We're searching for the biaxial strain in the (001) plane that gives LaTiSi2 (Pmn2_1) a mean nearest-neighbour distance of 2.647 Å, plus or minus 0.001 Å, by running PBE in VASP at several settings. The set of possible runs is limited to -0.5, 0, +0.5 and +1 %.

We start at 0 % and get 2.636 Å. The current value is too low. It is known that stretching a crystal usually moves its atoms apart. Following that, the next setting is +1 %, with a result of 2.647 Å. That is within the tolerance, so the search ends here, after two runs.